# Finding the strain along [0001] under uniaxial stress that gives SiC (wurtzite) its target maximum zone-centre phonon frequency without LO shift

The question for SiC (wurtzite) is at which strain along [0001] under uniaxial stress its maximum zone-centre phonon frequency without LO shift reaches 773 cm⁻¹, within 5 cm⁻¹. We are answering it with PBE calculations in VASP 6.6.1. Only -3, -1.5, 0, +1.5 and +3 % are open to us as settings for the runs.

Starting from +1.5 %, we get 793 cm⁻¹. Since the value is too high and one run can't show the direction, we checked 0 % as well, which gives 815 cm⁻¹. From the last two points, a straight line hits the target at roughly +2.9 %. The closest setting on offer is +3 %, with a result of 772 cm⁻¹. With that inside the tolerance, we can stop. The search used three runs altogether.

The runs above are summed up in the table that follows, in the order we ran them.

| strain (%) | max. phonon at Γ, no LO shift (cm⁻¹) |
|---|---|
| 1.5 | 793 |
| 0 | 815 |
| 3 | 772 |